Among 9 crystals with the cubic perovskite structure, one with a longitudinal speed of sound of 3.02 km/s, within 0.10 km/s, was sought. Each candidate was calculated in turn with optB88-vdW in SIESTA 5.4.2. Earlier calculations had already given the mean nearest-neighbour distance for every candidate, as shown in the following table.

\begin{tabular}{lr}
\hline
candidate & mean nearest-neighbour distance (Å) \\
\hline
KHgCl3 & 2.884 \\
RbHgBr3 & 3.023 \\
CaTaO3 & 2.171 \\
LaGaO3 & 2.123 \\
GaBiO3 & 2.119 \\
KTaO3 & 2.174 \\
BaTaO3 & 2.228 \\
KPbCl3 & 3.070 \\
SrTaO3 & 2.193 \\
\hline
\end{tabular}

Earlier results for crystals with the cubic perovskite structure showed that those with a larger mean nearest-neighbour distance mostly had a lower longitudinal speed of sound. This guided the choice of candidates.

1. The first calculation, for BaTaO3, gave a longitudinal speed of sound of 6.04 km/s.
2. Being too high, this pointed to a crystal with a larger mean nearest-neighbour distance. The choice was RbHgBr3, with 3.023 Å, and it gave 3.00 km/s.

With 3.00 km/s, RbHgBr3 came within the tolerance, and the search stopped after two runs.